Using LDA in FLEUR, we search for the pressure that gives BN (P6_3/mmc) a minimum direct gap of 3.30 eV, within a tolerance of 0.01 eV. The crystal structures had been relaxed beforehand, using r2SCAN+rVV10. Keep in mind that the runs are limited to 0, 1, 2 and 3 GPa.

At 0 GPa, the first result is 3.41 eV. We started at the edge of the range and landed too high. From here the search can only go one way, so we try 1 GPa. This gives 3.30 eV. That is within the tolerance, so the search ends here after two runs.